Among 12 crystals of space group I4/mmm, which one has a volume per atom of 12.664 Å³, within 0.800 Å³? PW91 calculations in SIESTA are run for one candidate at a time. The mean atomic mass is known for all candidates and is given here.

```
candidate   mean atomic mass (u)
HfTi2N3                    52.71
Ba2HfO4                    73.88
MgReBiSb                  135.31
Ba2TiO4                    55.22
Cs2HgPdCl6                 78.55
Ba2ZrO4                    61.41
Al2NiRu                    53.43
CoSi2                      38.37
Ca2Sb                      67.31
NiCu2                      61.93
Ta2O5                      63.13
Rb2HgF4                    63.93
```

Among crystals of space group I4/mmm, those with a higher mean atomic mass mostly have a larger volume per atom. The search uses this.

First candidate: Ba2ZrO4, with 17.283 Å³. Too high. Next is a crystal with a lower mean atomic mass, Al2NiRu at 53.43 u. Result: 12.945 Å³. This crystal meets the target. Done.